The problem is to find the biaxial strain in the (0001) plane at which the effective electron mass of Ga4Se3S (P3m1) reaches 0.120 mₑ, within 0.005 mₑ. Calculations with PBE+D3(BJ) in GPAW are used to answer it. Calculations are available only at the following settings: -2, -1, 0, +1 and +2 %.

A first calculation at 0 % gives a value of 0.134 mₑ.

Because the value is too high and its dependence on the setting is not yet known, a second run follows at -1 %. It gives 0.144 mₑ.

From a linear estimate based on the last two runs, the target should be reached at about +1.4 %. The run at +1 %, the nearest possible setting, gives 0.122 mₑ.

This agrees with the target within the tolerance, and the search concludes.